Screening crystals of the CsCl type by melting point

Candidates from a set of 9 crystals of the CsCl type are calculated one at a time with PBEsol in VASP, until one shows a melting point of 1162.36 K within 50.00 K. Melting points come from a machine-learned potential, with a correction to PBEsol. The table below lists the bulk modulus of each candidate from earlier calculations.

```
candidate  bulk modulus (GPa)
ZnCu                   135.24
ZrOs                   228.69
MgAu                    93.32
AlCo                   194.00
YHg                     74.25
LaHg                    58.61
SrHg                    33.29
AlRu                   220.56
ScPt                   150.89
```

We rely on earlier results for crystals of the CsCl type, in which a higher bulk modulus mostly accompanies a higher melting point, to select among the candidates. The search begins with AlRu, which yields 2541.40 K. Being above the target, this points to a crystal with a lower bulk modulus, and SrHg, at 33.29 GPa, yields 1074.53 K. The last two results place the target at a bulk modulus of about 44.50 GPa on a straight line. Nearest among the remaining crystals is LaHg (58.61 GPa), which gave 1437.10 K. Search terminated without result. From the results so far and the search rule, the sought crystal should have a bulk modulus between 33.29 GPa and 58.61 GPa. None of the untried candidates falls in this interval. Closest value obtained: 1074.53 K, for SrHg.